Which of 15 crystals with the Heusler structure has a Fermi velocity of 4.457 ×10⁵ m/s, within 0.300 ×10⁵ m/s? Calculations in SIESTA with PBE answer this, one candidate after another. The crystal structures had been relaxed beforehand with a different method, PBEsol.

The table below lists the mean atomic mass of each candidate. These values are already known.

```
candidate,mean atomic mass (u)
Fe2CoRh,68
CrAlFe2,48
CrAlCo2,49
BeCo2Ge,50
MnAlPt2,118
Ru2SiGe,76
InFeCo2,72
LiPd2Bi,107
ScAlAg2,72
FeCoPt2,126
NbWMo2,117
MnInNi2,72
MnNi2Sn,73
MnAlAu2,119
Ni2MoSn,83
```

Earlier results for crystals with the Heusler structure show a pattern. Those with a higher mean atomic mass mostly have a higher Fermi velocity. This guides our choice among them.

LiPd2Bi is the first candidate. It gives a Fermi velocity of 7.059 ×10⁵ m/s.

This is above the target. A lower mean atomic mass should help. Ru2SiGe has a mean atomic mass of 76 u, and its result is 8.872 ×10⁵ m/s.

With Ru2SiGe, the value moved the wrong way. The rule of thumb does not hold here. The mean atomic mass alone does not decide the result. We continue. Since the result is too high, the next candidate has a lower mean atomic mass. It is CrAlFe2, whose mean atomic mass is 48 u. The calculation gives 1.268 ×10⁵ m/s.

By a straight line through the last two results, the target lies near a mean atomic mass of 60 u. We take Fe2CoRh, whose mean atomic mass of 68 u is closest among those left. It gives 3.026 ×10⁵ m/s.

The value lies below the target. So the next candidate should have a higher mean atomic mass. We take MnNi2Sn, whose mean atomic mass is 73 u. The result is 4.588 ×10⁵ m/s.

This crystal meets the target within the tolerance. No further candidates are needed.